Using PBE in VASP 6.6.1, we look for the biaxial strain in the (010) plane at which SiGe3O8 (C2) has a volume per atom of 15.19 Å³, give or take 0.04 Å³. Only the settings -1.6, -0.8, 0, +0.8 and +1.6 % can be used for runs.

The first run, at 0 %, gives 15.56 Å³. The current value is too high. Since stretching a crystal usually gives it more volume, the next setting has to lie on the side that corrects this, which is -1.6 %. It gives 15.17 Å³. With that, the target is reached within the tolerance and the workflow stops. An interpolation between the runs puts the exact value of 15.19 Å³ at about -1.518 %.